Calculations with r2SCAN in the unnamed plane-wave code are used to identify which of 9 crystals of space group Fm-3m reaches a formation energy of -1.243 eV/atom, within 0.100 eV/atom, by taking the candidates one at a time.

The mean atomic mass is already known for every candidate, and the table below lists it.

```json
[
  {"candidate": "SrCaZr2O6", "mean atomic mass (u)": 40.61},
  {"candidate": "Ta3Nb", "mean atomic mass (u)": 158.94},
  {"candidate": "Sr2ZrPdO6", "mean atomic mass (u)": 46.89},
  {"candidate": "Au7Pd", "mean atomic mass (u)": 185.65},
  {"candidate": "Cu7Ge", "mean atomic mass (u)": 64.68},
  {"candidate": "Cs2InAgI6", "mean atomic mass (u)": 124.99},
  {"candidate": "Sr2MgReO6", "mean atomic mass (u)": 48.17},
  {"candidate": "TiCu7", "mean atomic mass (u)": 61.59},
  {"candidate": "CoPt7", "mean atomic mass (u)": 178.06}
]
```

For crystals of space group Fm-3m, earlier results suggest that the mean atomic mass and the formation energy tend to rise together: a higher mean atomic mass mostly comes with a higher formation energy. This guides the choice of candidates.

Our first calculation is for Ta3Nb, and it returns a formation energy of 0.009 eV/atom. That result is too high, so a crystal with a lower mean atomic mass comes next: Cs2InAgI6, whose mean atomic mass is 124.99 u. It gives -1.186 eV/atom. With that, the search is over, since this crystal matches the target within the tolerance after two runs.